**Searching crystals of two elements for a set density**

Of 15 crystals of two elements, we looked for one with a density of 2.83 g/cm³ to within 0.09 g/cm³, calculating the density with Tersoff in LAMMPS 22 Jul 2025 for one candidate at a time.

Each candidate's mean atomic mass, known beforehand, is listed here.

```
candidate,structure,mean atomic mass (u)
SiGe3,R-3m,61.5
SiGe7,P-43m,67.1
Si4C,R3m,24.9
Si7Ge9,P3m1,53.1
Si5Ge7,Cm,54.1
Si9Ge5,C2,44.0
SiGe,Pmna,50.4
Si2Ge,I-4m2,42.9
BeO,zinc blende,12.5
Si11Ge3,R3m,37.6
Si7Ge,R3m,33.7
SiGe7,Pmm2,67.1
SiC,R-3m,20.0
SiGe5,P-3m1,65.2
Si3Ge5,Pmm2,55.9
```

Among crystals of two elements, earlier results had shown that the density was mostly higher where the mean atomic mass was higher. We used this to pick candidates.

We started with SiGe5, which gave 4.89 g/cm³. The result was above the target, so Si4C came next, at a lower mean atomic mass of 24.9 u. It gave 2.63 g/cm³. A linear estimate from the last two results gave a mean atomic mass of about 28.5 u. The closest remaining candidate was Si7Ge (33.7 u), which gave 2.75 g/cm³. This crystal was the one sought, which ended the search.